At which share of Si replaced by Sn does the shear modulus of Si3Ge3N8 (P-6) reach 66.49 GPa, within 2.00 GPa? Calculations with PBE in the unnamed code can answer this. Runs were possible at a fixed set of settings only. These were 0, 33.3, 66.7 and 100 %.

We start at 66.7 %. The result is 57.12 GPa. This falls short of the target. A single run cannot show the trend, so we test 33.3 %. It gives 66.38 GPa. That is within the tolerance, and the search ends.